Which of 10 crystals that contain silicon has a band gap of 2.308 eV, within 0.100 eV? To find out, the band gap was calculated for one candidate after another with LDA in SIESTA. Before these calculations, the structures were relaxed using a different method, PBEsol.

The table below gives the mean atomic mass of every candidate, which was known beforehand.

```
candidate    structure  mean atomic mass (u)
Zr3SiO8           R-3m                    36
LiFe6Si2Ge2        R3m                    49
Li2CdSiSe4         I-4                    59
Ru4Si3Ge            R3                    70
MnCrIr6Si8          R3                    93
Si7Ge             P3m1                    34
ZrTi3Si4          Pmm2                    43
Mg2SiSnO6           R3                    29
SiGeN2O             Cc                    29
Si3Sn             P3m1                    51
```

In earlier results for crystals that contain silicon, the mean atomic mass and the band gap mostly move in opposite directions, with a higher mean atomic mass going with a smaller band gap, and this guided the choice. The first candidate is Ru4Si3Ge, and its band gap comes out as 0.173 eV. As this is too low, a crystal with a lower mean atomic mass was needed, and ZrTi3Si4, at 43 u, gives 0.000 eV. For ZrTi3Si4 the value went the wrong way, which shows that the mean atomic mass does not decide everything. The search carries on from here. Since the result is too low, I moved to SiGeN2O, whose mean atomic mass is lower at 29 u, and this gives 3.889 eV. The value is above the target, so the next candidate has a higher mean atomic mass. This is Zr3SiO8 (36 u), which gives 2.333 eV. This lies close enough to the target of 2.308 eV, so the search ended with this crystal after four runs.